### Crystals that contain sulfur screened for a target formation energy

The aim is to identify, among 10 crystals that contain sulfur, one whose formation energy equals -0.57 eV/atom within 0.02 eV/atom. Each candidate is calculated separately in UPET 0.3.1 using PET-OMat-S+D3(BJ). Each candidate is listed below with its previously known mean atomic mass.

| candidate | structure | mean atomic mass (u) |
|---|---|---|
| TaCu3SeS3 | R3m | 68.34 |
| Bi6Sb2Te10SeS | P1 | 144.22 |
| Cd2HgS3 | Cmc2_1 | 86.93 |
| Al4SeC2S | I-4 | 30.37 |
| Sn4Se3S5 | P3m1 | 72.67 |
| BiSbS2 | P3m1 | 98.72 |
| ScSbTe2S | R3m | 90.80 |
| K2Na2H4SeS3 | Cm | 25.28 |
| W2Se3S | Pmm2 | 106.11 |
| CaMg2S3 | P-3m1 | 30.81 |

The search is guided by earlier results for crystals that contain sulfur: in these, a higher mean atomic mass is mostly accompanied by a higher formation energy. Cd2HgS3 is taken as the starting candidate, and its formation energy is found to be -0.52 eV/atom. That is too high, so the next candidate has a lower mean atomic mass: Sn4Se3S5, at 72.67 u. It gives -0.47 eV/atom. Contrary to expectation, Sn4Se3S5 gives a value further from the target. The mean atomic mass is evidently not the only factor, and the search proceeds. With the value too high, TaCu3SeS3 is chosen next for its lower mean atomic mass of 68.34 u. The calculation returns -0.57 eV/atom. The deviation from the target is within the tolerance, which identifies this crystal as the one sought.